We search for the biaxial strain in the (0001) plane that brings the density of GaS (P-6m2) to 4.09 g/cm³ within 0.01 g/cm³, using CHGNet 0.3.0+D3(BJ) in the chgnet package. Runs are available at -1.5, 0, +1.5 and +3 % and at no other setting.

Our first run uses +1.5 % and returns 4.01 g/cm³.

With the value too low, the study turns to the side that the physics favours, because stretching a crystal usually lowers its density. It runs 0 % and obtains 4.09 g/cm³. With this the search reaches 4.09 g/cm³ within the tolerance and stops.